We look for the biaxial strain in the (001) plane at which HfTiPb2O6 (Pmm2) has a volume per atom of 13.658 Å³, within 0.020 Å³. All runs use PBEsol in SIESTA. Calculations can be run at 0, +0.8, +1.6 and +2.4 % and at no other settings.

The first result, at 0 %, is 13.296 Å³. The value so far is too low. Since stretching a crystal usually gives it more volume, the next run used +0.8 %, which gave 13.387 Å³. Still short of the target after a step in the right direction. The next run, at +1.6 %, gives 13.512 Å³. By a straight line through the last two points, the target lies near +2.53 %. At +2.4 %, the closest available, the result is 13.648 Å³. The target, 13.658 Å³, is met within tolerance. Search complete.

The runs described above are collected below in the order they were carried out.

| strain (%) | volume per atom (Å³) |
|---|---|
| 0 | 13.296 |
| 0.8 | 13.387 |
| 1.6 | 13.512 |
| 2.4 | 13.648 |